The pressure is sought at which the volume per atom of SiO2 (I-42d) comes to 15.57 Å³, to within 0.20 Å³. Runs use PET-OMat-S with UPET 0.3.1. Calculations are available only at 0, 2, 4 and 8 GPa.

At 4 GPa, the starting point, the result is 13.53 Å³. The last result is too low. As pressure lowers the volume per atom, the next candidate is 0 GPa, whose run gives 15.58 Å³. This satisfies the tolerance. No more settings are tried.